Our aim is a crystal with a bulk modulus of 270.48 GPa, within 8.00 GPa, among 8 crystals of the Cu3Au type. We calculate candidates one after the other with optB88-vdW in VASP. Earlier calculations give the mean nearest-neighbour distance for each candidate, as the table lists.

```json
[
  {"candidate": "Al3Co", "mean nearest-neighbour distance (Å)": 2.679},
  {"candidate": "AgAu3", "mean nearest-neighbour distance (Å)": 2.933},
  {"candidate": "MgPb3", "mean nearest-neighbour distance (Å)": 3.459},
  {"candidate": "FeIr3", "mean nearest-neighbour distance (Å)": 2.711},
  {"candidate": "Co3W", "mean nearest-neighbour distance (Å)": 2.538},
  {"candidate": "YGa3", "mean nearest-neighbour distance (Å)": 3.024},
  {"candidate": "CuAu3", "mean nearest-neighbour distance (Å)": 2.862},
  {"candidate": "HfIr3", "mean nearest-neighbour distance (Å)": 2.808}
]
```

For crystals of the Cu3Au type, earlier results show that the bulk modulus mostly falls as the mean nearest-neighbour distance rises, with a larger mean nearest-neighbour distance giving a lower bulk modulus. This steers the search.

Our first calculation, for Al3Co, yields a bulk modulus of 124.42 GPa.

To bring the value up, we take Co3W, a crystal with a smaller mean nearest-neighbour distance of 2.538 Å. The result is 278.26 GPa.

This is the crystal in question, and the search ends after two runs.